Which of 15 crystals that contain tellurium has a volume per atom of 22.588 Å³, within 0.600 Å³? We calculated the volume per atom one candidate at a time with PBE+D3(BJ) in CP2K. The table gives the known mean atomic mass of every candidate.

| candidate | structure | mean atomic mass (u) |
|---|---|---|
| Sr2TeO | R-3m | 79.71 |
| TeO2 | P4_32_12 | 53.20 |
| Cu6Te2Se3S | P3m1 | 75.45 |
| Bi2Te2S | R-3m | 141.04 |
| BiSbTe3 | R3m | 142.71 |
| BiTeCl | P6_3mc | 124.01 |
| KInTe2 | I4/mcm | 102.28 |
| ZnHgTeSe | R3m | 118.14 |
| Hg5TeSe2S2 | I-4m2 | 135.26 |
| Cd6TeSe2S3 | P4/mmm | 88.02 |
| Sb2TeSe2 | R3m | 105.81 |
| Bi2TeSeS | R3m | 131.32 |
| Cs5KTe2H2 | I4/mmm | 96.09 |
| AlGaTeSe2 | R3m | 76.45 |
| CdTe | zinc blende | 120.00 |

Earlier results for crystals that contain tellurium show that those with a higher mean atomic mass mostly have a larger volume per atom, which guides the choice among these candidates.

1. The first candidate is CdTe, whose volume per atom comes out as 35.168 Å³.
2. This is too high, so we turned to a crystal with a lower mean atomic mass: Cu6Te2Se3S, whose mean atomic mass is 75.45 u, gives 20.566 Å³.
3. A straight line through the last two results puts the target at a mean atomic mass of about 81.62 u. Of the remaining candidates, Sr2TeO (79.71 u) comes nearest, and it gives 25.641 Å³.
4. The result exceeds the target, so the next choice was AlGaTeSe2, with its lower mean atomic mass of 76.45 u. It gives 23.052 Å³.

The result falls within the tolerance, so this is the crystal the search was looking for.